### Tuning the maximum zone-centre vibration frequency of SiGe (zinc blende) by share of Si replaced by Sn

Using CP2K 2026.2 with PBEsol, runs at several values of the share of Si replaced by Sn are made until the maximum zone-centre vibration frequency of SiGe (zinc blende) is within 9.0 cm⁻¹ of 220.1 cm⁻¹. Runs are available only at the following settings: 0, 25, 50, 75 and 100 %.

The first run, at 75 %, gives 333.3 cm⁻¹. That is too high. One run does not show which way to go, so a second run follows at 100 %. It gives 220.6 cm⁻¹. This result is close enough to the target of 220.1 cm⁻¹, and the search stops after two runs.